We wish to know the pressure at which the change in volume per atom of HgPbS2 (R-3m) comes to -8.3 %, give or take 0.3 %. Calculations with LDA, carried out in Quantum ESPRESSO 7.5, will settle the question. We are restricted to the settings 2, 4, 6 and 8 GPa, since runs are possible at these and at no others.

The opening run is made at 4 GPa, and it returns -4.6 %. Too high so far. To learn which way the value moves, we add a run at 2 GPa, which yields -2.5 %. A linear estimate from the last two runs puts the target at roughly 7.5 GPa. The nearest setting we can use is 8 GPa, and there the result is -8.2 %. The value is now close enough to -8.3 %, and no further runs are needed.

The table that follows lists each run in turn, in the order in which it was made.

<table>
<tr><th>pressure (GPa)</th><th>change in volume (%)</th></tr>
<tr><td>4</td><td>-4.6</td></tr>
<tr><td>2</td><td>-2.5</td></tr>
<tr><td>8</td><td>-8.2</td></tr>
</table>